**Target mean nearest-neighbour distance of HfSeS (P2/m) via control of biaxial strain in the (100) plane**

Target: mean nearest-neighbour distance of HfSeS (P2/m) equal to 2.5637 Å, tolerance 0.0020 Å. Variable: biaxial strain in the (100) plane. Method: LDA. Program: GPAW 26.7.0. Runs are available only at the following settings: -3, -1.5, 0, +1.5 and +3 %.

Run 1, at 0 %: 2.5525 Å.

Because stretching a crystal usually moves its atoms apart, and the value obtained so far is too low, the search moves to +1.5 %. This run gives 2.5629 Å.

The result agrees with the target of 2.5637 Å within the tolerance. The search is complete after two runs.